For MnCo (WC type), we seek the strain along [0001] under uniaxial stress that brings the uniaxial stress to -16.98 GPa, allowing a deviation of 2.00 GPa. The values come from Quantum ESPRESSO calculations with LDA. Calculations are available at -3, -1.5, +1.5 and +3 % and at no other settings.

At -1.5 %, the starting point, the result is -8.58 GPa. The value so far is too high. Since more stretching needs more tensile stress, the next setting is -3 %, which gives -17.47 GPa. The target of -16.98 GPa is thereby met within the tolerance, after two runs in all. An interpolation between the runs places the exact value of -16.98 GPa at about -2.92 %.